We want to find the pressure at which Sc2PBr (P4/mmm) has a mean nearest-neighbour distance of 2.7946 Å, to within 0.0060 Å, using PBE calculations in CP2K 2026.2. Calculations are available only at the following settings: 0, 4, 8 and 12 GPa.

A first calculation at 0 GPa yields 2.9067 Å. The value so far is too high. Since pressure usually brings the atoms closer together, the next setting to try is 8 GPa, which gives 2.8265 Å.

From a linear estimate based on the last two runs, the target should be reached near 11.2 GPa. The closest setting we can use is 12 GPa, and it yields 2.7953 Å. Since this agrees with 2.7946 Å within the tolerance, the search is complete after three runs.